### Finding the share of Se replaced by S that gives GaCuSe2 (I-42d) a chosen formation energy

Let us ask at what share of Se replaced by S the formation energy of GaCuSe2 (I-42d) equals -0.5106 eV/atom, allowing a tolerance of 0.0050 eV/atom. The answer comes from calculations with PET-OMat-S, made in UPET. Calculations are available only at the following settings: 0, 25, 50, 75 and 100 %.

Starting at 0 %, we find -0.4720 eV/atom.

The first run used a setting at one end of the available range, and its value came out too high. Only the settings on one side of it therefore remain, and the next is 50 %, which gives -0.5224 eV/atom.

Since the target falls between the results at 0 % and 50 %, we choose 25 %, which lies between them, and obtain -0.4957 eV/atom.

The search ends without a setting that meets the tolerance. The neighbouring settings 25 % and 50 % give results on either side of -0.5106 eV/atom, and of these 50 % comes closest, with -0.5224 eV/atom. Interpolating linearly between them places the target at about 39 %.